Calculations with PET-OMAD-S in UPET 0.3.1, one candidate at a time, look for a mean nearest-neighbour distance of 3.13 Å within 0.04 Å among 11 crystals with the cubic perovskite structure. The candidates with their known mean atomic mass:

```
candidate  mean atomic mass (u)
RbSnBr3                   88.78
BaZrO3                    55.31
PbZrO3                    69.28
LaGaSe3                   89.11
PbGeO3                    65.57
CsGeBr3                   89.05
BaMoO3                    56.26
BaTaO3                    73.26
CsSnBr3                   98.27
YAlRh3                    84.92
CsCdCl3                   70.33
```

In earlier results for crystals with the cubic perovskite structure, mean atomic masses and mean nearest-neighbour distances mostly rise together: a higher mean atomic mass usually means a larger mean nearest-neighbour distance. This guides the choice. LaGaSe3 first. Its mean nearest-neighbour distance comes out as 2.69 Å. Since the target is undershot, the next candidate is CsSnBr3, whose mean atomic mass is higher at 98.27 u, and it returns 3.12 Å. This crystal is the one looked for, and the search ends here.